At which biaxial strain in the (0001) plane does the volume per atom of YbC6 (P6_3/mmc) come to 9.841 Å³, within 0.020 Å³? This was determined from PBE+D4 calculations in VASP. Runs can only be performed at the following settings: -2.25, -1.5, -0.75 and 0 %.

The first run, at 0 %, gives 10.092 Å³. The value so far is too high. Since stretching a crystal usually gives it more volume, the next run uses -1.5 %, which gives 9.833 Å³.

With this, the tolerance is satisfied and the search was stopped. If the runs are interpolated, exactly 9.841 Å³ corresponds to about -1.454 %.